The Fermi velocity of crystals of space group I4mm that contain ruthenium: finding a match to a target

The task: find which of 8 crystals of space group I4mm that contain ruthenium reaches a Fermi velocity of 2.771 ×10⁵ m/s, within 0.040 ×10⁵ m/s, calculating one candidate at a time with PBEsol in VASP.

Earlier calculations give the volume per atom of each candidate:

| candidate | volume per atom (Å³) |
|---|---|
| CoAgRu | 13.4 |
| NiIrRu | 12.7 |
| NiRhRu | 12.5 |
| CoIrRu | 12.6 |
| CoRhRu | 12.3 |
| TiAlRu | 14.4 |
| AlCoRu | 12.4 |
| GaCuRu | 12.9 |

In earlier results for crystals of space group I4mm that contain ruthenium, volume per atom and Fermi velocity mostly move in opposite directions, a larger volume per atom coming with lower values of Fermi velocity. The next candidate is chosen accordingly.

The first candidate is NiRhRu, with a Fermi velocity of 3.455 ×10⁵ m/s.

This is more than the target, which points toward a larger volume per atom. CoAgRu, with 13.4 Å³, gives 2.784 ×10⁵ m/s.

Being close enough to 2.771 ×10⁵ m/s, this crystal ends the search.